The question was which of 15 films with (10-10) faces came to an ionisation energy of 6.6 eV, within 0.1 eV. Candidates were calculated one after the other with PBE in Quantum ESPRESSO. The table below records the band gap of the candidates, taken from earlier calculations.

```
candidate             crystal structure                    film  band gap (eV)
ZnO(10-10)                     wurtzite                  11.4 Å            0.9
ScInN2(10-10)                      R-3m                   3.8 Å            0.4
CsCdBr3(10-10)                 P6_3/mmc                   6.8 Å            3.2
Mg3Cd3Te2SeS3(10-10)               P31m                   6.5 Å            2.1
SiGe3(10-10)                     P6_3mc        10.4 Å, H-capped            0.8
BP(10-10)                      wurtzite                  16.6 Å            0.5
Si5PbC6(10-10)                     P31m                  14.4 Å            1.6
ZnS(10-10)                       P6_3mc                   7.8 Å            0.9
AlN(10-10)                     wurtzite                  10.9 Å            2.6
Ca2PbF6(10-10)                    P-3m1                  10.4 Å            4.7
C(10-10)                       P6_3/mmc         8.7 Å, H-capped            2.2
CdSe(10-10)                           –  8 Å, Se at the surface            1.3
LiI(10-10)                     wurtzite                   7.9 Å            4.5
VGaC2(10-10)                     P6_3mc                   5.7 Å            0.6
MgS(10-10)                       P6_3mc                   7.0 Å            2.8
```

Previous results for films with (10-10) faces had shown that the ionisation energy was mostly higher where the band gap was larger. This was used to pick candidates. The search began with Ca2PbF6(10-10). Result: 6.8 eV. To bring the value down toward the target, a smaller band gap was tried: CsCdBr3(10-10), at 3.2 eV, which gave 5.8 eV. A straight line through the last two results put the target at a band gap of about 4.4 eV. Of those left, LiI(10-10) came nearest (4.5 eV) and gave 6.6 eV. Its result lay within the tolerance, so this was the crystal looked for. The search ended after three runs.